## Choosing among crystals of space group R3m to match a set density

Which of 14 crystals of space group R3m has a density of 3.333 g/cm³, to within 0.100 g/cm³? Calculations with GFN1-xTB in tblite 0.8.0, one candidate at a time, answer this. The table below gives the mean atomic mass of each candidate, which is already known.

```
candidate    mean atomic mass (u)
AlIn4P4N                       62
Al3In5P8                       56
B5P4N                          19
Al3Ga2SbAs4                    64
Ge9Sn                          77
GaB4As2N3                      30
GeSnC8                         29
Si2C3                          18
Al2AsP                         40
Ge5Sn3                         90
TiSi3C4                        23
Al3Ga2As4P                     55
Ge9Pb                          86
B2AsP                          32
```

For crystals of space group R3m, previous results suggest that the density is usually higher when the mean atomic mass is higher. This steers the search.

The first candidate is Ge9Sn, and its density comes out as 5.114 g/cm³. Since the value is too high, a crystal with a lower mean atomic mass comes next. That is B2AsP, at 32 u, and it yields 4.232 g/cm³. Too high, then, so we look for a lower mean atomic mass and pick Si2C3 (18 u). The result is 2.942 g/cm³. The linear estimate from the last two results is a mean atomic mass of about 22 u. The closest remaining candidate is TiSi3C4, at 23 u, which gives 3.314 g/cm³. This is the crystal we were looking for, so the search ends here.